**Screening of crystals that contain bismuth for a chosen value of the volume per atom**

I ask which of 14 crystals that contain bismuth has a volume per atom of 10.6 Å³, within 0.6 Å³, and calculate the volume per atom one candidate at a time with LDA in SIESTA. Each candidate's mean atomic mass is known in advance, as listed in the following table.

| candidate | structure | mean atomic mass (u) |
|---|---|---|
| LiBi | CsCl type | 108.0 |
| TaBiC2 | P3m1 | 103.5 |
| AlBiO3 | cubic perovskite | 56.8 |
| TlBiS2 | R-3m | 119.4 |
| Mg10GeBi | C2 | 43.7 |
| InBi | NiAs type | 161.9 |
| AlPd3Bi2Cl2 | I-4m2 | 104.4 |
| TlBi | R-3m | 206.7 |
| Bi2Sb2Te5Se | Cm | 137.8 |
| InBi2SbTe6 | R3m | 142.0 |
| ScBiTeSe2 | R3m | 107.9 |
| BaSr3BiSb | Imm2 | 121.8 |
| TaBiH2S6 | R3 | 58.4 |
| NaBiS2 | R-3m | 74.0 |

I guide the selection by a trend seen in earlier results for crystals that contain bismuth: a higher mean atomic mass mostly comes with a larger volume per atom.

Bi2Sb2Te5Se is calculated first and gives 31.4 Å³.

The result exceeds the target. I therefore choose AlBiO3, whose mean atomic mass is lower at 56.8 u, and obtain 10.4 Å³.

The value agrees with 10.6 Å³ within the tolerance, so this crystal is the answer to the search.